The question here is at which biaxial strain in the (0001) plane the mean nearest-neighbour distance of Fe3PO7 (R3m) reaches 1.768 Å, within 0.001 Å. I answered it with PBE calculations in GPAW. Runs are possible only at the following settings: -2.4, -1.2, 0, +1.2 and +2.4 %.

The search begins at 0 %. Here the result is 1.764 Å. So far the result is too low. Since stretching a crystal usually moves its atoms apart, the next setting should be +2.4 %. The run with +2.4 % gives 1.773 Å. Following a straight line through the last two points, the target lies near +1.1 %. The next run is therefore at +1.2 %. It gives 1.768 Å. This result is within the tolerance of the target. The search ends here.

The next table summarizes the runs. Each row is one run, in the order it was made.

```
strain (%),mean nearest-neighbour distance (Å)
0,1.764
2.4,1.773
1.2,1.768
```